This entry seeks the pressure at which Na (bcc) has a density of 1.53 g/cm³. A deviation of 0.03 g/cm³ is accepted. The runs use revTPSS in VASP. Runs are available only at the following settings: 0, 2, 4, 6 and 8 GPa.

Run one is at 0 GPa. It gives 1.06 g/cm³. The value so far is too low. It is known that pressure raises the density. The next setting is chosen on the side this points to. That setting is 2 GPa. It gives 1.23 g/cm³. By a linear estimate, the target lies near 5.5 GPa. The next run uses 6 GPa, which is nearest. It gives 1.53 g/cm³. This is close enough to the target. No further runs are needed.